We look for the pressure that brings the birefringence of LiZnPS4 (I-4) to 0.0046, with a tolerance of 0.0007. The calculations use r2SCAN as implemented in the unnamed code. The calculations are limited to a fixed set of settings, namely 0, 0.5, 1 and 2 GPa.

The search begins at 0 GPa, with a result of 0.0176. With the first run already at an end of the range and its value too high, there was just one direction left to go. Moving that way to 1 GPa gave 0.0107.

A straight line through the last two runs reaches the target at about 1.88 GPa. The nearest available setting is 2 GPa, which gives 0.0042. The result falls within the tolerance, which completes the search in three runs.